## Finding the biaxial strain in the (0001) plane at which CoAg (R-3m) reaches a target magnetocrystalline anisotropy per volume

For CoAg (R-3m), we look for the biaxial strain in the (0001) plane that brings the magnetocrystalline anisotropy per volume to -1.103 MJ/m³, allowing a deviation of 0.020 MJ/m³, and we do so by running PBEsol calculations in VASP. In answering this, we are restricted to the settings at which a run can be made, namely -0.8, 0, +0.8 and +1.6 %.

At 0 %, the first calculation gives a value of -1.163 MJ/m³.

We are below the target and need a second point to see which way to go. At +1.6 % the calculation gives -0.975 MJ/m³.

A straight line through the last two runs reaches the target at about +0.51 %. The nearest available setting is +0.8 %, which gives -1.057 MJ/m³.

No available setting meets the target of -1.103 MJ/m³. It lies between the results for 0 % and +0.8 %, which are neighbours, but both miss the tolerance. Of these, +0.8 % comes closest with -1.057 MJ/m³, and linear interpolation places the target at about +0.45 %.